## Selection of a candidate from crystals that contain tantalum on the basis of formation energy

Which of 13 crystals that contain tantalum has a formation energy of -1.3793 eV/atom within 0.1000 eV/atom? To answer this, candidates were calculated one after another using PBEsol as implemented in the unnamed plane-wave code. Earlier calculations provide the mean nearest-neighbour distance for every candidate. These values are collected in the following table.

| candidate | mean nearest-neighbour distance (Å) |
|---|---|
| TaW5CN5 (P3m1) | 2.10 |
| TaNbGa2O8 (Cm) | 1.89 |
| TaNbMoC3 (I4mm) | 2.18 |
| Ta2O5 (C2/c) | 1.89 |
| TiTa4Al18W (Cmmm) | 2.69 |
| Ta2VWC2 (P3m1) | 2.11 |
| TaNbN2 (Cmc2_1) | 2.21 |
| Hf3TaSiGe (Aem2) | 2.68 |
| Ta2AgSb3 (P-4m2) | 2.83 |
| Ta3Nb3Co4Cu2 (I4/mmm) | 2.65 |
| KLiTa2O6 (R3) | 2.01 |
| Hf3Ta5N8 (Pmm2) | 2.19 |
| TaIr3 (Cu3Au type) | 2.75 |

For crystals that contain tantalum, earlier calculations indicate that the formation energy is mostly higher where the mean nearest-neighbour distance is larger. This relation informed the order in which candidates were examined.

We began with Hf3TaSiGe, obtaining a formation energy of -0.6949 eV/atom.

The value lies above the target. The next candidate, TaNbN2, has a smaller mean nearest-neighbour distance of 2.21 Å and yields -1.3343 eV/atom.

This crystal meets the requirement, and no further candidates were examined.